The task is to find, among 10 crystals that contain niobium, one with a density of 7.21 g/cm³ ± 0.20 g/cm³. The candidates are calculated one after another with PET-OMAD-S in UPET.

For all candidates the mean atomic mass is known in advance:

\begin{tabular}{lrr}
\hline
candidate & structure & mean atomic mass (u) \\
\hline
TaNbC2 & C2 & 74.5 \\
TiNbRu6 & P4/mmm & 93.4 \\
ZrHfTi2Nb2N6 & C2 & 52.9 \\
Ta3NbSiC3 & Immm & 87.5 \\
Nb2O5 & Pbam & 38.0 \\
TaNb4P5 & P-6m2 & 70.7 \\
Zr2HfNbSi4 & Pmmm & 70.8 \\
TaNb3P4 & Pm & 72.9 \\
Ta2Nb2Bi3As & C2 & 156.2 \\
Ta2NbBiO10 & Pm & 58.8 \\
\hline
\end{tabular}

The choice is guided by a trend seen in earlier results for crystals that contain niobium: where the mean atomic mass is higher, the density is mostly higher.

The search begins with Zr2HfNbSi4, and the result is 6.97 g/cm³.

This is too low, so a crystal with a higher mean atomic mass is taken next: TaNb3P4, with 72.9 u. It gives 7.34 g/cm³.

This crystal is the one sought, and the search ends.